**Biaxial strain in the (010) plane needed for a target band gap of Cd4SiGeO8 (P2/m)**

Which biaxial strain in the (010) plane brings the band gap of Cd4SiGeO8 (P2/m) to 1.03 eV, within 0.02 eV? Calculations with r2SCAN, done in VASP 6.6.1, settle this. Runs are possible only at 0, +0.8, +1.6 and +2.4 %.

The search starts at 0 %. The result is 1.38 eV. Run 1 was at an end of the available range. The value was too high. The search continues on the one remaining side. Setting +1.6 % gives 1.15 eV. Drawing a straight line through the last two results points to about +2.43 %. The next run is at +2.4 %, the nearest possible. It gives 1.02 eV. This is close enough. The search stops.